## Finding the biaxial strain in the (001) plane that gives SrTi2PbO6 (P4/mmm) a chosen minimum direct gap

For SrTi2PbO6 (P4/mmm), we want to find the biaxial strain in the (001) plane at which the minimum direct gap comes to 2.113 eV, within 0.004 eV. We answer this with calculations using revTPSS in VASP. The settings available to us are limited to -0.75, 0, +0.75 and +1.5 %, so the search has to stay within these values.

To start, we run the calculation at −0.75 %. It gives 2.132 eV. With 0 %, the next run gives 2.113 eV. We chose this setting because the first run, made at one end of the range, gave a value that was too high, which leaves only the settings on one side. Because this is within the tolerance, the search is finished after two runs.